A target effective hole mass of 1.00 mₑ, with a tolerance of 0.01 mₑ, is set for KH (rock salt). The required pressure is located by calculations with PBEsol+D3(BJ) in PySCF 2.15.1. All structures had previously been relaxed using PBEsol. The available settings are limited to 0, 1.5, 3 and 6 GPa.

A first run is made at 0 GPa and gives 1.09 mₑ. The first run was made at one end of the available settings, and its value was too high. Only settings on one side remain, so 3 GPa was run next. It gave 0.93 mₑ. The last two runs, joined by a straight line, point to about 1.7 GPa. The nearest setting that can be used is 1.5 GPa, where 1.00 mₑ is found. The result is close enough to 1.00 mₑ, so the search is ended. In total, three runs were made.